Target: a band gap of 3.277 eV, with a tolerance of 0.400 eV. Candidates: 13 crystals that contain calcium. Each is calculated in turn with G0W0@PBE in VASP 6.6.1. These calculations start from structures that had already been relaxed with r2SCAN.

The mean atomic mass of each candidate is already known and listed below:

| candidate | mean atomic mass (u) |
|---|---|
| SrCaHf2O6 (Imm2) | 58.1 |
| CaHfAl2O6 (R32) | 36.9 |
| Ca3SiS (P3m1) | 36.1 |
| CaTlF3 (cubic perovskite) | 60.3 |
| Ca3AsBr3 (Pm-3m) | 62.1 |
| Ca2AuN (Heusler) | 72.8 |
| CsCaF3 (cubic perovskite) | 46.0 |
| CaF2 (Pnma) | 26.0 |
| CaWO4 (I4_1/a) | 48.0 |
| CaF2 (fluorite) | 26.0 |
| CaHgSO (P6_3mc) | 72.2 |
| CaHf2PbO6 (Amm2) | 70.0 |
| Ca2ZrTiO6 (Fm-3m) | 31.5 |

Earlier results for crystals that contain calcium point to a trend. A higher mean atomic mass mostly comes with a smaller band gap, so we pick candidates accordingly.

Candidate one: Ca2AuN. Result: 0.500 eV. The result is below the target, which points to a crystal with a lower mean atomic mass. For SrCaHf2O6, with a mean atomic mass of 58.1 u, the value obtained is 5.866 eV. From the last two results, a linear estimate places the target at a mean atomic mass of about 65.2 u. Among the candidates left, Ca3AsBr3 with 62.1 u is nearest. It gives 3.169 eV. The result is close enough to 3.277 eV, so we have found the crystal we were after.